The goal is a lattice parameter c of 28.3863 Å for NbSi3Ge2C2 (P3m1), within 0.0200 Å, by adjusting the pressure. The runs below were done with PBEsol in GPAW. Runs can be set up at 0, 2, 4 and 6 GPa, but not at any setting other than these.

Starting at 0 GPa, the calculation gives 28.6129 Å. The value so far is too high. Since pressure usually shortens the lattice parameters, the next setting to try is 4 GPa, which gives 28.3817 Å. That counts as a match for the target, and the search is finished after two runs. Between the runs, an interpolation gives about 3.92 GPa as the setting for exactly 28.3863 Å.